### Value of biaxial strain in the (0001) plane giving a required effective hole mass for Cs4Au6S5 (P31m)

Which biaxial strain in the (0001) plane gives Cs4Au6S5 (P31m) an effective hole mass of 2.304 mₑ, within 0.010 mₑ? This is determined with PBEsol in VASP. Runs are possible only at the following settings: 0, +1.5, +3 and +4.5 %.

First run at +1.5 %: 2.511 mₑ.

Too high. With one run the direction is unknown, so a second run is made at +4.5 %: 2.266 mₑ.

Since the target falls between the results at +1.5 % and +4.5 %, the next run is at +3 %: 2.302 mₑ.

This meets the target within the tolerance. The search ends after three runs.